LAMMPS calculations with EAM guide the search. The target is a mean nearest-neighbour distance of 2.703 Å for W4Mo3 (Fmm2), within 0.003 Å. We vary the biaxial strain in the (001) plane. Only a fixed set of settings is available: -1.5, -1, -0.5 and 0 %.

The search starts at 0 %, with a result of 2.736 Å. Physics points the way here: stretching a crystal usually moves its atoms apart. With the value too high, we pick -1 %. The result is 2.711 Å. The last two runs give a linear estimate of about -1.32 %. We choose -1.5 %, the closest setting, and find 2.697 Å. Two neighbouring settings, -1.5 % and -1 %, enclose the target of 2.703 Å. Still, both results miss the tolerance, and no setting lies between them. We take -1.5 % as the closest, at 2.697 Å. The straight-line estimate for the target is about -1.29 %.